Target ionisation energy: a search through films with (110) faces

Which of 14 films with (110) faces reaches an ionisation energy of 5.61 eV? A deviation of up to 0.10 eV is accepted. The candidates are calculated one after the other, using PBEsol in VASP. The calculations used structures relaxed earlier with PBE. Earlier calculations give the band gap for every candidate. The table lists them.

```
candidate	crystal structure	film	band gap (eV)
TlAs(110)	–	9 Å, As at the surface	0.26
RbNaICl(110)	P4mm	9.7 Å	3.83
Li5I3Br2(110)	–	11 Å, Br at the surface	3.27
AlCuS2(110)	I-42d	9.4 Å	1.48
YN(110)	rock salt	10.4 Å	0.54
SiO2(110)	C222_1	13.2 Å	1.52
Pb2ClOF(110)	Cmme	8.0 Å	2.49
BiVO4(110)	I4_1/amd	10.5 Å	2.48
Li3Sb(110)	Fm-3m	13.9 Å	1.04
Sn4PbTe5(110)	I4/mmm	6.4 Å	0.65
AlAs(110)	zinc blende	10.1 Å	0.75
AgGaS2(110)	I-42d	8.2 Å	1.56
ScAlN2(110)	P4/mmm	4.3 Å	1.04
Cd2As2O7(110)	C2/m	11.1 Å	1.74
```

For films with (110) faces, earlier results link the band gap to the ionisation energy. A larger band gap mostly means a higher ionisation energy. Candidates are chosen accordingly. The first candidate is SiO2(110). Its ionisation energy comes out as 6.56 eV. Since the value is too high, Sn4PbTe5(110) follows. Its band gap of 0.65 eV is smaller. The calculation gives 4.14 eV. Too low. The next pick is AlCuS2(110), whose band gap is larger, at 1.48 eV. It gives 5.60 eV. The condition is fulfilled by this crystal. No further candidates are examined.